Among 10 point defects in crystals that contain arsenic, one is sought whose change in volume per atom equals -1.34 % within 0.20 %. The candidates are calculated one after the other with PBEsol in VASP. The distance to the site's neighbours of each candidate is known from earlier calculations and is listed below.

| candidate | crystal structure | defect | mean distance to neighbours (Å) |
|---|---|---|---|
| AlGaInAs3 | P3m1 | 25% Si | 2.446 |
| AlInAs2 | P-3m1 | Zn-doped, cell of 36 atoms | 2.661 |
| AlGa2SbAs2 | P3m1 | Te-doped, cell of 24 atoms | 2.737 |
| AlGa2As2P | Pm | Be-doped, cell of 24 atoms | 2.250 |
| Mg2AsCl | P3m1 | Si-doped, −1.2% biaxial strain in the (0001) plane, cell of 36 atoms | 2.600 |
| Ga5Sb2As3 | R3m | Sn-doped, cell of 30 atoms | 2.597 |
| In2AsN | P3m1 | 16.7% Cd | 2.277 |
| AlInAsP | Pmn2_1 | 25% Sn | 2.625 |
| Ga2In4As3P3 | P3m1 | Se-doped, cell of 36 atoms | 2.665 |
| Mg4AsCl5 | P-62m | Te-doped, cell of 30 atoms | 2.744 |

Since earlier results for point defects in crystals that contain arsenic show that a larger distance to the site's neighbours mostly accompanies a larger change in volume per atom, this relation serves as a guide in choosing among the candidates. For Te-doped AlGa2SbAs2, the first candidate, the calculation gives 3.03 %. Since the value is too high, a candidate with a smaller distance to the site's neighbours is chosen, namely Be-doped AlGa2As2P (2.250 Å). The calculation gives -2.53 %. The last two results, joined by a straight line, point to a distance to the site's neighbours of about 2.354 Å. The nearest candidate left is In2AsN with 16.7% Cd (2.277 Å), which gives -0.38 %. The search therefore ends without a match. On the evidence of the results so far and the rule that guided the search, the wanted crystal should have a distance to the site's neighbours between 2.250 Å and 2.277 Å, yet none of the untried candidates falls within that interval. The closest value obtained was that of In2AsN with 16.7% Cd, at -0.38 %.